For Sc2AlN3 (P-3m1), we look for the strain along [0001] under uniaxial stress at which the density equals 4.28 g/cm³ within a tolerance of 0.01 g/cm³. The answer is found by running r2SCAN calculations in VASP at several settings. Because runs are possible only at -1.6, -0.8, 0, +0.8 and +1.6 %, any setting outside this list lies beyond what the data set can address.

The first run, at -0.8 %, gives 4.26 g/cm³. The result up to here was too low. Given that stretching a crystal usually lowers its density, the appropriate next setting was -1.6 %, and it gave 4.28 g/cm³. This meets the target of 4.28 g/cm³ within the tolerance, and the search stopped after two runs in total.